This part searches for a value of the biaxial strain in the (0001) plane that brings the strain normal to the plane of HgPbO3 (R32) to −1.13 %. Results within 0.20 % count as a match. The method is PBE, and the program is VASP. Runs are possible only at the following settings: -2, -1, +1 and +2 %.

At +2 %, the first run gives −2.15 %.

So far the result is too low. Since a crystal that is stretched in a plane usually gets thinner across it, the next setting should be +1 %. The run with +1 % gives −1.11 %. This is within the tolerance. The search is complete.